Screening crystals of two elements for a chosen value of the transverse speed of sound

Among 12 crystals of two elements, we look for one with a transverse speed of sound of 3.14 km/s, within 0.20 km/s. Each candidate is calculated in turn, using PBEsol in VASP 6.6.1. The volume per atom of each candidate is known from earlier calculations and is listed below.

```
candidate,structure,volume per atom (Å³)
Sc2Fe,I4/mcm,17.803
MnSi2,P4/mmm,12.980
TiMo3,R-3m,15.275
SiO2,P4_2/mnm,7.867
VP,NiAs type,12.884
V3Au,Pm-3n,13.890
Rh2W,Cmcm,14.105
Mg3Al,Cu3Au type,20.627
Li2S,Pnma,14.027
PtW3,Pm-3n,15.528
BP,zinc blende,11.552
ZrSi,Pnma,17.309
```

The choice is guided by what earlier results show for crystals of two elements, namely that a larger volume per atom mostly comes with a lower transverse speed of sound.

For the first candidate, VP, the calculation gives 4.65 km/s. Too high. The next candidate, PtW3, has a larger volume per atom (15.528 Å³) and gives 2.37 km/s. A straight line through the last two results puts the target at a volume per atom of about 14.635 Å³. Of the candidates left, Rh2W comes nearest (14.105 Å³), and it gives 3.20 km/s. So this crystal is the answer, matching 3.14 km/s closely enough.